Among 14 crystals that contain gallium, one with a maximum zone-centre phonon frequency without LO shift of 321.58 cm⁻¹, within 20.00 cm⁻¹, was to be found. Candidates were calculated one at a time with MACE-MPA-0 in MACE 0.3.16. The following table lists the mean atomic mass of each candidate, as already known:

| candidate | structure | mean atomic mass (u) |
|---|---|---|
| YSc2GaN4 | C2/m | 38 |
| Ga3SbPN | Cm | 63 |
| MgGa2As2 | R-3m | 63 |
| LiGaC | P6_3/mmc | 30 |
| NdGaGe | P-6m2 | 96 |
| MgGa2P2 | R-3m | 45 |
| Ga2B3P5 | Imm2 | 33 |
| Al2GaAs2P | Imm2 | 51 |
| ScAl2GaO6 | P-3m1 | 26 |
| Ga2SbP | P3m1 | 73 |
| GaIn3Sb4 | R3m | 113 |
| GaInBP3 | Cm | 48 |
| LuGaO3 | C2/m | 59 |
| Mn3Ga2Co6Ge | P-3m1 | 61 |

The candidates were chosen with the help of earlier results for crystals that contain gallium, in which a higher mean atomic mass mostly goes together with a lower maximum zone-centre phonon frequency without LO shift. The first candidate taken was YSc2GaN4, and its maximum zone-centre phonon frequency without LO shift came out as 678.57 cm⁻¹. Too high a result was obtained, and the next candidate, NdGaGe, was picked for its higher mean atomic mass of 96 u. Its result is 250.62 cm⁻¹. Too low a result was obtained, and the next candidate, Ga2SbP, was picked for its lower mean atomic mass of 73 u. Its result is 329.17 cm⁻¹. The tolerance is met, so this is the crystal that was being looked for.